At which pressure does the minimum direct gap of HgSiO3 (C2/m) come to 0.583 eV, to within 0.007 eV? We answer this question with PBE calculations in VASP. Runs may be carried out at 0, 2, 4 and 6 GPa, and at no other settings.

The calculation at 0 GPa, our starting point, gives 0.485 eV. The first run was placed at one end of the range of settings, and its result came out too low. Only settings on one side are left to try, so the search moves to 4 GPa, which gives 0.579 eV. This agrees with the target within the tolerance, and the search concludes.